At which pressure does the density of Sr3SiS (P3m1) reach 3.44 g/cm³, within 0.03 g/cm³? We answer this with PBEsol calculations in the unnamed code. The calculations are limited to a fixed set of settings, namely 0, 1, 2 and 4 GPa.

Our first run is at 0 GPa and gives 3.23 g/cm³. So far the value is too low. Since pressure raises the density, the next run moves to the side that this points to, with 1 GPa, and gives 3.45 g/cm³. With the result inside the tolerance around the target of 3.44 g/cm³, the search is complete. Between the runs, an interpolation suggests that 3.44 g/cm³ is reached exactly at about 0.95 GPa.